I searched for the biaxial strain in the (0001) plane that gives MnFe2Pd (P3m1) a maximum atomic spin moment of 3.408 μB, accepting a deviation of 0.006 μB. All runs used r2SCAN with VASP 6.6.1. These values refer to structures relaxed beforehand with PBEsol. The available settings are limited to -1, 0, +1 and +2 %, so the answer has to be taken from among these.

At 0 %, the calculation gives 3.374 μB. Too low, but with only one run the direction is unknown. A run at +1 % gave 3.409 μB. This lies within the tolerance, so the search ends here. Exactly 3.408 μB would be expected at about +0.97 %, by interpolation between the runs.